The aim is to find the volume per atom at which the pressure of Te (fcc) reaches 7 GPa, to within 1 GPa. Calculations with LDA in the unnamed plane-wave code are used for this. The available settings are limited to 24.323, 25.38, 26.438, 27.495, 28.553 and 29.61 Å³.

A first run at 25.38 Å³ yields 3 GPa.

Current value: too low. As a smaller volume means a higher pressure, the search turns to 24.323 Å³, which returns 7 GPa.

That is close enough to 7 GPa, and the search finishes here.